# Search among crystals that contain cadmium for a target bulk modulus

We search 10 crystals that contain cadmium for a bulk modulus of 43 GPa, within 1 GPa. Each candidate is calculated in turn with PET-OMAD-S in UPET 0.3.1. For each candidate, the volume per atom from earlier calculations is shown in the table.

| candidate | structure | volume per atom (Å³) |
|---|---|---|
| Zn3CdTe2S2 | Cmm2 | 24.75 |
| Cd3HgS4 | P-4m2 | 24.88 |
| CdAs2 | I4_122 | 24.78 |
| Mg2CdHg3S6 | Cm | 24.22 |
| CdTe | rock salt | 26.92 |
| Mg2Zn3CdSe5S | P3m1 | 23.95 |
| BeCdSeS | P3m1 | 20.62 |
| MgCd2Se2S | Imm2 | 26.19 |
| CdHg2SeS2 | Cmc2_1 | 26.20 |
| Cd2PCl | R3m | 27.27 |

Earlier data on crystals that contain cadmium show a trend. A larger volume per atom mostly comes with a lower bulk modulus.

Mg2Zn3CdSe5S is calculated first. The bulk modulus is 54 GPa. To bring the value down, a crystal with a larger volume per atom is chosen. This is CdTe (26.92 Å³), which gives 49 GPa. This is too high. A crystal with a larger volume per atom is next: Cd2PCl, with 27.27 Å³. It gives 33 GPa. The search ends without a match. Based on the results so far and the search rule, the wanted crystal should have a volume per atom between 26.92 Å³ and 27.27 Å³. No untried candidate falls in that range. The closest result was for CdTe, at 49 GPa.